This entry searches for the shear strain between [001] and [100] at which NbW2Mo (Imm2) has a mean nearest-neighbour distance of 2.688 Å, within 0.003 Å. All runs use PET-OMAD-S in UPET. Runs are available only at 0, +1.8, +3.6 and +5.4 %.

The search starts at +5.4 %. The result is 2.666 Å. First run: extreme setting, value too low. Remaining settings lie on one side. Run at +1.8 % gives 2.712 Å.

A linear estimate from the last two runs puts the target at about +3.7 %. The next run is at +3.6 %, the nearest setting. Result: 2.689 Å. This meets the target of 2.688 Å. No further runs.